Finding a given effective electron mass among crystals of space group Pm

Which of 10 crystals of space group Pm has an effective electron mass of 0.35 mₑ, within 0.06 mₑ? I calculated the effective electron mass for one candidate at a time, using r2SCAN in GPAW.

Below is the minimum direct gap of each candidate, taken from earlier calculations.

```
candidate   minimum direct gap (eV)
ZnCd4HgTe6                      0.9
Zn7HgTe7Se                      1.0
ZnCdSeS                         1.4
Zn4SeS3                         2.4
MgZn3S4                         3.0
Cs2GeSnCl6                      3.9
Si2Ge3SnN8                      2.8
Si3GeSn2N8                      2.3
SiGe4SnN8                       2.4
K2GeSnCl6                       3.5
```

The choice of candidates rests on earlier results for crystals of space group Pm: those with a larger minimum direct gap mostly have a larger effective electron mass.

1. The search begins with K2GeSnCl6, whose effective electron mass is 1.72 mₑ.
2. Since the value is too high, the next choice is ZnCdSeS, whose minimum direct gap is smaller at 1.4 eV. The result is 0.14 mₑ.
3. Too low. I moved to a larger minimum direct gap with Si3GeSn2N8 (2.3 eV), which gives 0.35 mₑ.

This crystal is the one being sought, so the search ends after three runs.